Finding a crystal with a chosen Young's modulus among crystals of space group P2/m that contain molybdenum

This section describes a search over 9 crystals of space group P2/m that contain molybdenum. The target is a Young's modulus of 235.51 GPa, with a tolerance of 10.00 GPa, and each Young's modulus is computed with PET-OMAD-S in UPET, one candidate at a time. We start from results that are already available. Earlier calculations give the following values of formation energy for the candidates.

```
candidate  formation energy (eV/atom)
AgMo3                           0.342
NbMo3                          -0.057
WMo3N4                         -0.570
Ti7MoN8                        -1.757
TaMo3N4                        -0.760
ReW6Mo                          0.017
NbVMo2                         -0.063
TiMo7                          -0.066
Nb3MoSi8                       -0.564
```

In crystals of space group P2/m that contain molybdenum, as earlier results show, the Young's modulus mostly decreases as the formation energy becomes higher. This served as our guide in the search. Our first candidate, NbVMo2, gives a Young's modulus of 160.82 GPa. Too low, so we move to a lower formation energy. The candidate Nb3MoSi8 has -0.564 eV/atom and gives 277.96 GPa. Since the value is too high, the next choice is TiMo7, with a higher formation energy of -0.066 eV/atom. Its result is 222.38 GPa. The search is stopped at this point. Taken together, the results and the search rule place the formation energy of the wanted crystal between -0.564 eV/atom and -0.066 eV/atom, with 235.51 GPa as the aim. No untried candidate has a formation energy inside that interval. The nearest value we obtained was 222.38 GPa, for TiMo7.